For Ni4Si3Ge (P2_1), which biaxial strain in the (001) plane gives a density of 6.564 g/cm³, within 0.010 g/cm³? Each run is a CHGNet 0.3.0 calculation in the chgnet package. The set of possible settings is fixed. It consists of -4.5, -3, -1.5 and 0 %.

First run: 0 %, giving 6.480 g/cm³. Because stretching a crystal usually lowers its density and the current value is too low, the next setting to try is -1.5 %. This yields 6.535 g/cm³. Go further in the same direction. At -3 %, the result is 6.602 g/cm³. Neighbouring settings -3 % and -1.5 % bracket the target 6.564 g/cm³. Both results miss the tolerance. So no available setting works. The nearest result belongs to -1.5 %: 6.535 g/cm³. Interpolating linearly gives about -2.1 %.